### How we picked a crystal by its median optical transition energy from crystals of four elements

We had 12 crystals of four elements and wanted one with a median optical transition energy of 5.86 eV, give or take 0.10 eV. Each candidate took its own PBEsol calculation in VASP, one after the other.

Here is the band gap for each candidate, as known from earlier calculations.

\begin{tabular}{lrr}
\hline
candidate & structure & band gap (eV) \\
\hline
AlGaTeS2 & Imm2 & 1.92 \\
MgAg2GeSe4 & I-4 & 0.42 \\
Al2TeSeS & Cc & 2.45 \\
Ba2TaBiO6 & C2/m & 2.38 \\
BaHfAs2O8 & P-3m1 & 3.70 \\
Ba3AsPS8 & P3m1 & 1.06 \\
Rb2KNb3O9 & P3m1 & 2.29 \\
Mg4ZnHgO6 & P-3m1 & 1.17 \\
GaInCu2S4 & I-42m & 0.26 \\
ZnCu2GeS4 & I-42m & 0.44 \\
BaTa2Bi2O9 & I4/mmm & 2.10 \\
Lu2NbVO8 & C2 & 2.61 \\
\hline
\end{tabular}

Earlier work on crystals of four elements had shown that a larger band gap mostly meant a higher median optical transition energy, so we chose accordingly.

The search began with GaInCu2S4, at 4.15 eV.

To bring the value up, the next pick had a larger band gap. It was Mg4ZnHgO6, whose band gap was 1.17 eV, and the result was 7.27 eV.

Joining the last two results with a straight line, we put the target at a band gap of roughly 0.76 eV. We took Ba3AsPS8, the closest one left at 1.06 eV, and got 5.80 eV.

So this crystal was the one, and the search ended.